## VMo2N3 (P-6m2): finding the biaxial strain in the (11-20) plane that gives a target mean nearest-neighbour distance

Using PET-OMat-S in UPET, we searched for the biaxial strain in the (11-20) plane at which VMo2N3 (P-6m2) has a mean nearest-neighbour distance of 2.155 Å, within 0.002 Å. Only 0, +0.8, +1.6 and +2.4 % are available as settings for the runs.

Starting at 0 %, we obtain 2.134 Å. The current result is too low. Because stretching a crystal usually moves its atoms apart, the search moved to +1.6 %, which gave 2.150 Å.

A straight line through the last two runs points to about +2.10 %. The run at +2.4 %, the nearest setting, gives 2.158 Å. The target of 2.155 Å lies between the results for +1.6 % and +2.4 %. These settings are neighbours. Neither result is within the tolerance, so the search ends without a match. The closest result, 2.158 Å, came from +2.4 %. Interpolating linearly between the two gives about +2.10 %.

We list the runs in the table below. They appear in the order in which they were made.

```
strain (%)  mean nearest-neighbour distance (Å)
0                                         2.134
1.6                                       2.150
2.4                                       2.158
```